Screening crystals that contain germanium for a target longitudinal speed of sound

The longitudinal speed of sound of 12 crystals that contain germanium is to be calculated with PET-MAD-S 1.6+D3(BJ) in UPET, one candidate at a time, until one meets 5.16 km/s within 0.20 km/s. For each candidate, the mean nearest-neighbour distance has already been calculated, and these values are collected in the following table.

| candidate | mean nearest-neighbour distance (Å) |
|---|---|
| SiGe5N8 (R-3m) | 1.89 |
| BaScGeH (P-6m2) | 2.53 |
| Si3Ge3N8 (C2) | 1.75 |
| Ti2Pt2SiGe (P-4m2) | 2.54 |
| Cd2SiGeAs4 (I-4) | 2.44 |
| MgGeO3 (R-3) | 1.89 |
| ZrZn4SiGeSnN8 (P1) | 1.89 |
| La6Ag2SiGeS14 (P3) | 2.47 |
| GeSn2N4 (P2_1/m) | 1.92 |
| GeC (P6_3mc) | 1.97 |
| ZrPtGe (half-Heusler) | 2.66 |
| Hf3Ge3N8 (C2) | 1.88 |

The choice of candidates was guided by earlier results for crystals that contain germanium, in which a larger mean nearest-neighbour distance mostly came with a lower longitudinal speed of sound.

We begin with ZrPtGe, which gives 4.66 km/s. The value falls short of the target, so the next candidate has a smaller mean nearest-neighbour distance. This is Ti2Pt2SiGe, with 2.54 Å, and it gives 5.26 km/s. This is the crystal that was sought, and the search ends here.